The task: among 11 crystals that contain gallium, find one whose minimum direct gap is 3.032 eV, within 0.070 eV. We run r2SCAN+rVV10 in VASP for one crystal at a time. Here is the formation energy of each candidate, as found in earlier calculations.

| candidate | structure | formation energy (eV/atom) |
|---|---|---|
| Al2GaSb3 | Imm2 | -0.2134 |
| Ga2SbAs | Pmn2_1 | -0.2926 |
| GaB2N3 | Cmcm | -0.8420 |
| Ga2GeSb2Se7 | P3m1 | -0.3489 |
| Ga2GeSb2S7 | P3m1 | -0.4402 |
| Ga2HgTe4 | I-4 | -0.3444 |
| Ga2PN | Amm2 | -0.0511 |
| GaGe2BiS5 | P3m1 | -0.3796 |
| Al2GaP3 | Imm2 | -0.6537 |
| GaInSe2 | Cm | -0.6015 |
| AlGaAu2S4 | I-4 | -0.6157 |

Earlier results give us a rule of thumb for crystals that contain gallium. When the formation energy is higher, the minimum direct gap is mostly smaller. This guides which candidate we try.

We start with Al2GaSb3. The result is 1.386 eV. The result is too low. We move to a lower formation energy and take Al2GaP3 (-0.6537 eV/atom). It gives 2.169 eV. That is too low. So next we pick a crystal with a lower formation energy: GaB2N3, at -0.8420 eV/atom. It gives 3.051 eV. It meets the target within the tolerance. We have found our crystal.